For ScAlN2 (P4/nmm), I want to know at which biaxial strain in the (001) plane the mean nearest-neighbour distance equals 1.997 Å to within 0.001 Å. I run VASP 6.6.1 with r2SCAN at a series of settings to find out. I can only run calculations at the following settings: 0, +0.8, +1.6 and +2.4 %.

I started at 0 %, which gives 2.007 Å. Since the first value, taken at one end of the available settings, was too high, the remaining candidates all lie on a single side. Next comes +1.6 %, and it gives 1.988 Å.

The linear estimate from the last two runs is about +0.84 %. At +0.8 %, the nearest setting I can use, the result is 1.997 Å. This is within the tolerance, so I stopped the search after three runs.